## Selecting from crystals of space group I-4 by band gap

Among 12 crystals of space group I-4, we look for one with a band gap of 2.55 eV, within 0.10 eV. The band gap is calculated with r2SCAN in the unnamed plane-wave code for one candidate after another.

Earlier calculations have already provided the formation energy for all candidates. They are collected in the following table.

| candidate | formation energy (eV/atom) |
|---|---|
| MgGa2Se4 | -0.94 |
| MgCdSn2P4 | -0.30 |
| Al4GaP5 | -0.70 |
| HfZn4SiO8 | -2.28 |
| CdCuGe2P4 | -0.10 |
| MgCdGe2P4 | -0.29 |
| BaSrZrTiO6 | -3.50 |
| MgCdPb2P4 | -0.11 |
| MgCdSi2P4 | -0.41 |
| Na2BeSnS4 | -1.06 |
| Li2CuPS4 | -0.86 |
| CuAg2PS4 | -0.31 |

Earlier results for crystals of space group I-4 show that those with a higher formation energy mostly have a smaller band gap. We use this to guide the choice.

1. Starting with BaSrZrTiO6, we obtain 2.93 eV.
2. The value lies above the target. Moving to a higher formation energy, we calculate HfZn4SiO8, whose formation energy is -2.28 eV/atom, and get 3.04 eV.
3. Here the rule of thumb fails: the result for HfZn4SiO8 moved away from the target. The formation energy alone does not fix the outcome, and we keep searching. Since we are above the target, we choose a crystal with a higher formation energy. Na2BeSnS4, at -1.06 eV/atom, gives 2.90 eV.
4. This is too high, so we turn to a crystal with a higher formation energy: Li2CuPS4, whose formation energy is -0.86 eV/atom. It gives 2.39 eV.
5. This is too low, so we turn to a crystal with a lower formation energy: MgGa2Se4, whose formation energy is -0.94 eV/atom. It gives 2.48 eV.

At 2.48 eV, MgGa2Se4 meets the target of 2.55 eV. This ends the search after five runs.